## Finding the biaxial strain in the (001) plane at which AlGa3In4As2P6 (Pm) reaches a target volume per atom

We want a volume per atom of 23.6 Å³ for AlGa3In4As2P6 (Pm), within 0.1 Å³. The setting to change is the biaxial strain in the (001) plane. All runs are GFN1-xTB calculations in tblite 0.8.0. The choice is limited to -2.4, -1.6, -0.8 and 0 %. A run at a setting in between is not possible.

The first run, at 0 %, gives 24.3 Å³. The last run gives a value that is too high. The next setting follows from the fact that stretching a crystal usually gives it more volume. It is -1.6 %, and it gives 23.8 Å³. The linear estimate from the last two runs is about -2.24 %. The closest setting we can use is -2.4 %. There the result is 23.5 Å³. The result lies within the tolerance of the target value. We stop.